Among 10 films that contain yttrium, we want the one that reaches a band gap of 2.9 eV, within 0.1 eV. We compute the band gap with r2SCAN in VASP, one crystal after another. Earlier calculations already give the mean nearest-neighbour distance of each candidate, so we list them here.

| candidate | crystal structure | film | mean nearest-neighbour distance (Å) |
|---|---|---|---|
| YMgTl(10-10) | P-62m | 6.5 Å | 2.9573 |
| YTeCl(11-20) | P6_3mc | 6.4 Å | 2.7272 |
| YAuO2(10-10) | P6_3/mmc | 15.3 Å | 2.0722 |
| YCuAs2(100) | P4/nmm | 5.8 Å | 2.6059 |
| YPtBi(110) | half-Heusler | 9.5 Å | 2.8028 |
| YVO4(001) | I4_1/a | 11.1 Å | 1.8172 |
| Y2C(10-11) | R-3m | 6.1 Å | 2.3562 |
| Y2Si2O7(010) | P2_1/c | 5.4 Å | 1.7293 |
| Ba2YTaO6(110) | Fm-3m | 6.0 Å | 2.1110 |
| YS(001) | rock salt | 16.4 Å | 2.6980 |

For films that contain yttrium, earlier results tell us something useful: when the mean nearest-neighbour distance is larger, the band gap is mostly smaller. So we let the mean nearest-neighbour distance steer the search.

Our first calculation, for YVO4(001), gives a band gap of 3.1 eV. The result is above the target, so we go for a larger mean nearest-neighbour distance. With YAuO2(10-10), at 2.0722 Å, we get 3.0 eV. This crystal fits 2.9 eV, and the search ends here after two runs.